Which of the crystals with the Heusler structure has the wanted transverse speed of sound

This entry searches 8 crystals with the Heusler structure for one whose transverse speed of sound is 2.924 km/s to within 0.080 km/s. Candidates are calculated one after another with PBE, using VASP. For each candidate the mean nearest-neighbour distance is already known from earlier calculations, and these values are collected in the following table.

<table>
<tr><th>candidate</th><th>mean nearest-neighbour distance (Å)</th></tr>
<tr><td>Ta2OsW</td><td>2.7808</td></tr>
<tr><td>NbAlFe2</td><td>2.5586</td></tr>
<tr><td>LiIn2Ru</td><td>2.8242</td></tr>
<tr><td>Al2CoRu</td><td>2.5414</td></tr>
<tr><td>VAlFe2</td><td>2.4687</td></tr>
<tr><td>LiMg2Pt</td><td>2.7817</td></tr>
<tr><td>TiTaMo2</td><td>2.7719</td></tr>
<tr><td>FeRu2Pb</td><td>2.7336</td></tr>
</table>

Earlier results for crystals with the Heusler structure show that those with a larger mean nearest-neighbour distance mostly have a lower transverse speed of sound, and this guides the choice of candidates. The first candidate is VAlFe2, with a calculated transverse speed of sound of 4.509 km/s. As the result is too high, the search moves to a larger mean nearest-neighbour distance and takes FeRu2Pb (2.7336 Å), which comes out at 2.374 km/s. The value is too low, which points to a smaller mean nearest-neighbour distance. The next choice, NbAlFe2 at 2.5586 Å, yields 4.141 km/s. The search ends here without a match. Taken together, the results so far and the rule that guided the search place the mean nearest-neighbour distance of the wanted crystal between 2.5586 Å and 2.7336 Å, yet none of the untried candidates falls in that range. The closest value found was that of FeRu2Pb, at 2.374 km/s.